We searched 11 bismuth-doped crystals that contain germanium for one with a change in volume per atom of 2.399 % (within 0.080 %). Candidates were calculated one after another with r2SCAN in VASP 6.6.1. Values of distance to the site's neighbours for all candidates were available from earlier calculations:

```
candidate	crystal structure	defect	mean distance to neighbours (Å)
Sr3GeO5	P-43m	Bi-doped, cell of 36 atoms	2.09
Si11Ge3	Cm	Bi-doped, cell of 28 atoms	2.67
Ti2Si3Ge	P2	Bi-doped, cell of 36 atoms	2.82
SiGe7	P3m1	Bi-doped, cell of 32 atoms	2.70
CaPd2Ge2	I4/mmm	Bi-doped, −1.5% biaxial strain in the (001) plane, cell of 25 atoms	2.76
Ge3N4	P6_3/m	Bi-doped, cell of 28 atoms	2.14
Si3Ge4Sn	Cm	Bi-doped, cell of 32 atoms	2.71
Si7Ge3Sn2	P3m1	Bi-doped, cell of 36 atoms	2.66
GeSn3O8	Pmmm	Bi-doped, cell of 24 atoms	2.16
SiGeO4	Cmmm	Bi-doped, cell of 24 atoms	2.12
Si3Ge5Sn2	Imm2	Bi-doped, cell of 30 atoms	2.74
```

The choice followed earlier results for bismuth-doped crystals that contain germanium, in which a larger distance to the site's neighbours was mostly accompanied by a smaller change in volume per atom.

1. The search began with Bi-doped SiGeO4. Its change in volume per atom was 8.179 %.
2. Since the result was too high, we chose Bi-doped Ti2Si3Ge, with a larger distance to the site's neighbours (2.82 Å). Its result was 2.424 %.

That matched the target of 2.399 %, and no further crystals were checked.